# Volume per atom of PbTe (rock salt) as a function of strain along [001] under uniaxial stress

Which strain along [001] under uniaxial stress gives PbTe (rock salt) a volume per atom of 32.963 Å³, within 0.060 Å³? Runs with LDA in VASP settle it. The search is limited to -1.2, 0, +1.2 and +2.4 %, as runs at other settings are not possible.

Starting at +2.4 % gives 33.321 Å³. So far the result is too high. Because stretching a crystal usually gives it more volume, the search moves to 0 %, which gives 32.586 Å³. The last two results, joined by a straight line, hit the target at about +1.2 %. A run at +1.2 %, the nearest setting, gives 32.955 Å³. This meets the target of 32.963 Å³ within the tolerance, and the search ends after three runs.